We want the biaxial strain in the (001) plane at which the volume per atom of PtMo3 (Pm-3n) comes to 15.447 Å³, give or take 0.040 Å³. Calculations with r2SCAN in VASP should tell us. Keep in mind that the calculations can only be done at -2, -1, 0, +1 and +2 %.

We start at +1 % and get 15.741 Å³. So far the result is too high. We know that stretching a crystal usually gives it more volume, so that points to 0 % as the next setting. It gives 15.533 Å³. We are heading the right way, just not far enough yet. At -1 % the result is 15.329 Å³. Bottom line: no available setting meets the tolerance. The results for neighbours -1 % and 0 % sit on either side of 15.447 Å³. The nearer one is 0 %, at 15.533 Å³, and a straight-line fit between the two reaches the target at about -0.4 %.